Exercise: screening crystals that contain selenium for a chosen longitudinal speed of sound

Which of 9 crystals that contain selenium has a longitudinal speed of sound of 3.67 km/s, within 0.05 km/s? I calculate the longitudinal speed of sound with MACE-MPA-0 in MACE 0.3.16, one candidate at a time. For each candidate I already have the mean atomic mass, shown in the table below.

| candidate | structure | mean atomic mass (u) |
|---|---|---|
| GaInSe3 | R32 | 84.29 |
| Mg2ZnCdSe4 | I-42m | 67.79 |
| Sn2Se3S | R-3m | 84.40 |
| Mg4HgSe2S3 | R3m | 55.19 |
| GaAuSe2 | P3m1 | 106.16 |
| CaZrSeO2 | P4/mmm | 48.45 |
| In2CuBiSe2 | I-4m2 | 110.02 |
| Mn3CdSe4 | P3m1 | 74.14 |
| CaMg3Se4 | Cm | 53.61 |

In earlier results for crystals that contain selenium, the mean atomic mass and the longitudinal speed of sound mostly move in opposite directions: a higher mean atomic mass usually means a lower longitudinal speed of sound. I let this guide the search.

I begin the search with GaAuSe2 and obtain 2.88 km/s. The result is below the target. I therefore choose Sn2Se3S, with a lower mean atomic mass of 84.40 u, and get 3.43 km/s. I draw a straight line through the last two points and read off a mean atomic mass of about 74.90 u. Among those left, Mn3CdSe4 (74.14 u) is nearest, and I get 3.66 km/s. This is the crystal I was looking for, so the search ends after three runs.